The question considered here is which share of Se replaced by S gives CdSe (zinc blende) a longitudinal speed of sound of 4.01 km/s, to within 0.03 km/s. It is answered with r2SCAN calculations carried out in VASP. The set of settings at which calculations were possible is limited to 0, 25, 50, 75 and 100 %.

Calculated at 25 %, the value is 3.75 km/s.

The result falls short of the target, but one run alone does not show which way to move. A second run at 0 % gives 3.61 km/s.

Drawing a straight line through the two most recent results suggests about 71 %. The run is therefore made at 75 %, the nearest available setting, and yields 4.03 km/s.

The target is thus reached within the tolerance, and the search ends here.

The complete sequence of runs is given in the table that follows, beginning with the earliest.

| share replaced (%) | longitudinal speed of sound (km/s) |
|---|---|
| 25 | 3.75 |
| 0 | 3.61 |
| 75 | 4.03 |